Calculations with PBEsol in Quantum ESPRESSO 7.5 are used to find the biaxial strain in the (001) plane at which Cs2CuF6 (Fm-3m) has a mean nearest-neighbour distance of 2.0945 Å, within 0.0020 Å. No settings other than -4.5, -3, -1.5 and 0 % can be used for runs.

The initial calculation is performed at 0 % and yields 2.1274 Å. The value obtained so far is too high. Since stretching a crystal usually moves its atoms apart, -3 % was run next, and 2.1046 Å was obtained.

A straight-line estimate through the last two points gives about -4.3 %. The nearest available setting is -4.5 %, and it yields 2.0947 Å. The result is close enough to 2.0945 Å, so the search is ended. In total, three runs were made.